# The minimum direct gap of LiZnP (half-Heusler) as a function of pressure

Using LDA in Quantum ESPRESSO, we search for the pressure that gives LiZnP (half-Heusler) a minimum direct gap of 2.12 eV, within 0.04 eV. The settings available for the runs were 0, 3, 6 and 12 GPa, and no others.

Starting with 0 GPa, we get 1.76 eV. Because the starting setting was already at the edge of the range, a result that is too low leaves the search with only one direction to move in. Trying 3 GPa next gives 1.96 eV.

A straight line through the last two runs reaches the target at about 5.4 GPa. The nearest available setting is 6 GPa, which gives 2.14 eV. Since the result now agrees with the target within the tolerance, no further runs are needed.